At what pressure does the lattice parameter c of Hf (hcp) reach 4.952 Å, to within 0.003 Å? This question is addressed here by calculations with PBEsol in GPAW. The set of settings at which calculations were possible is limited to 0, 1.5, 3 and 4.5 GPa.

A first run is made at 3 GPa, giving 4.968 Å.

At this stage the result is too high. It is known that pressure usually shortens the lattice parameters, and the search therefore moves to 4.5 GPa. This setting gives 4.951 Å.

With this result inside the tolerance, the search is complete after two runs.

Interpolating between the calculated points, a value of exactly 4.952 Å would correspond to roughly 4.41 GPa.